Here we have 11 films with (0001) faces. We want one whose surface energy is 1.61 J/m², give or take 0.06 J/m². The runs use SevenNet-l3i5+D3(BJ) in SevenNet, one candidate at a time. Below is the mean nearest-neighbour distance of each candidate, as found in earlier calculations.

```
candidate,crystal structure,film,mean nearest-neighbour distance (Å)
SrCd2P2(0001),P-3m1,14.6 Å,2.701
Si3N4(0001),P6_3/m,5.9 Å,1.658
Ge3N4(0001),P6_3/m,4.6 Å,1.804
In2O3(0001),R-3c,9.7 Å,2.097
Y2O3(0001),R-3c,10.0 Å,2.178
Al2O3(0001),R-3c,13.0 Å,1.816
ScInO3(0001),R-3,14.5 Å,2.076
La2O3(0001),P-3m1,6.2 Å,2.422
GaInO3(0001),R-3,14.1 Å,1.999
BeF2(0001),P3_121,5.3 Å,1.479
AlGaO3(0001),R-3,8.9 Å,1.861
```

For films with (0001) faces, earlier results link mean nearest-neighbour distance and surface energy. Where the mean nearest-neighbour distance is larger, the surface energy is mostly lower. This helps us pick candidates.

First we calculate Ge3N4(0001). Its surface energy is 2.33 J/m². This lies above the target. So we move to a larger mean nearest-neighbour distance. Y2O3(0001) has 2.178 Å and gives 1.60 J/m². The result is close enough to 1.61 J/m², and the search stops here.